To find where the band gap of Li2ZnCdP2 (R3m) equals 0.79 eV within 0.01 eV, we vary the strain along [1-100] under uniaxial stress and calculate each setting with PBE+D3 in CP2K 2026.2. The calculations start from structures relaxed with PBE. We compute this quantity only at -4.5, -3, -1.5 and 0 %.

Starting at 0 %, we obtain a value of 0.84 eV.

The search starts at one end of the range, where the value turns out too high. The remaining settings all lie on one side, and the run with -1.5 % returns 0.82 eV.

The last step goes the right way but not far enough, so we continue to -4.5 %, which gives 0.75 eV.

A linear estimate from the last two runs puts the target near -2.8 %, so we run at -3 %, the closest available setting, and obtain 0.79 eV.

This result lies within the tolerance, and the search ends.